Crystals of space group I4mm that contain oxygen screened for mean nearest-neighbour distance

Among 15 crystals of space group I4mm that contain oxygen, I searched for one with a mean nearest-neighbour distance of 2.371 Å, within 0.030 Å. The calculations used LDA in SIESTA, one candidate per run.

Each candidate's mean atomic mass is already available. I list them below.

```
candidate   mean atomic mass (u)
Sr3PbO4                    66.76
ReW3O12                    58.11
Ca4SbPO                    47.01
TiWO5                      44.53
BiSb3Br4O4                 79.82
HfWO5                      63.19
Bi3SbBr4O4                 94.36
ZrTiPb2O6                  64.95
ZrWO5                      50.72
WGeO5                      48.07
CuSnO2                     53.56
TaSbO5                     54.67
CdSnO2                     65.78
TaNbO5                     50.55
NbWO5                      50.96
```

Earlier results for crystals of space group I4mm that contain oxygen show that those with a higher mean atomic mass mostly have a larger mean nearest-neighbour distance. I used that to choose among the candidates.

The first candidate is TaNbO5. Its mean nearest-neighbour distance comes out as 1.893 Å. This falls short. Sr3PbO4 has a higher mean atomic mass, 66.76 u, so I tried it next. It gives 2.367 Å. That matches the target of 2.371 Å. The search ends with this crystal, after two runs.